Calculations with PBEsol in the unnamed plane-wave code were used to find the share of O replaced by N giving ZrSiO4 (I4_1/a) a lattice parameter a of 4.7487 Å, within 0.0010 Å. No runs were possible between or beyond the listed settings, which were 0, 3.12, 6.25 and 12.5 %.

The run at 3.12 % came first and gave 4.7413 Å. Too low so far. One run alone could not show the direction, and a second was made at 6.25 %, with 4.7492 Å. The value lay within the tolerance, which ended the search.